Which biaxial strain in the (001) plane gives Nb2W2TeSe7 (Pm) a volume per atom of 22.002 Å³? The tolerance is 0.100 Å³. Runs with PBE+D3(BJ) in VASP settle this. Runs are available only at the following settings: -3, -1.5, 0, +1.5 and +3 %.

Starting at -3 % gives a value of 20.011 Å³.

The value so far is too low. It is known that stretching a crystal usually gives it more volume. The next setting is chosen on the side this points to. That setting is -1.5 %. It gives 20.483 Å³.

The last two runs define a straight line. It meets the target at about +3.3 %. At +3 %, the nearest setting, the value is 21.945 Å³.

This value counts as a match for the target of 22.002 Å³. The search ends here.